Which of 9 crystals of two elements has a band gap of 0.16 eV, within 0.03 eV? We calculate the band gap one candidate at a time with LDA in the unnamed plane-wave code.

For every candidate, the mean atomic mass is known beforehand and given below.

| candidate | structure | mean atomic mass (u) |
|---|---|---|
| Nb3Sn | Pm-3n | 99 |
| FeSe2 | Pnnm | 71 |
| TiAl3 | Pmm2 | 32 |
| YIr2 | Fd-3m | 158 |
| Si7Ge | P-43m | 34 |
| CaC2 | I4/mmm | 21 |
| RbAu | CsCl type | 141 |
| GaN | I4mm | 42 |
| K2O | antifluorite | 31 |

In earlier results for crystals of two elements, the mean atomic mass and the band gap mostly moved in opposite directions, with a higher mean atomic mass matching a smaller band gap. This informs which candidate comes next. The calculation for K2O, the first candidate, yields a band gap of 2.01 eV. Since the value is above the target, we turn to YIr2, with a higher mean atomic mass of 158 u. It returns 0.00 eV. From the last two results, a linear estimate points to a mean atomic mass of roughly 148 u. Among those left, RbAu is closest with 141 u. It returns 0.14 eV. That meets the target of 0.16 eV within the tolerance. The search ends here, after three runs.